The goal is to find, among 14 crystals that contain sodium, one with a maximum zone-centre phonon frequency without LO shift of 787 cm⁻¹ to within 30 cm⁻¹. We compute the maximum zone-centre phonon frequency without LO shift candidate by candidate, using MACE-MPA-0 in MACE 0.3.16. So we start from what earlier calculations give for the volume per atom of each candidate:

| candidate | volume per atom (Å³) |
|---|---|
| Na2TaNbO6 (Pmm2) | 12.9 |
| NaLiFe2P2 (P4mm) | 15.1 |
| Na2TaBiO6 (P4/mmm) | 13.7 |
| NaAuTe (P6_3/mmc) | 28.0 |
| NaSr2BrO6 (Fm-3m) | 12.8 |
| Na4RhO4 (I4/m) | 13.7 |
| Na2CdGeO4 (Pmm2) | 12.0 |
| NaLaZr2O6 (Cmmm) | 13.9 |
| NaLiTa2Se6 (R3) | 24.0 |
| NaLiTa2O6 (Pmm2) | 12.7 |
| NaLiFe2Sb2 (P4mm) | 20.5 |
| Na2Ga (I4/mcm) | 27.6 |
| Na2Li2TeO (R3m) | 20.0 |
| Na3PH6O7 (R3) | 9.6 |

We can lean on earlier results here. For crystals that contain sodium, a larger volume per atom mostly comes with a lower maximum zone-centre phonon frequency without LO shift.

The first candidate is NaLaZr2O6, and it gives 737 cm⁻¹. Below the target. Next is Na2TaBiO6, whose volume per atom is smaller at 13.7 Å³, giving 783 cm⁻¹. Here we have it: this crystal is the one we wanted.